The aim of this search is the pressure that brings the minimum direct gap of HfZn2SnO6 (R3) to 2.636 eV within 0.020 eV. All runs use PBEsol in CP2K. Runs are possible only at 0, 4, 8 and 16 GPa, so the answer has to come from these settings.

At 0 GPa I get 2.399 eV.

First run: extreme setting, value too low. Remaining settings lie on one side. Run at 8 GPa gives 2.634 eV. That is close enough to the target of 2.636 eV, and the search ends here.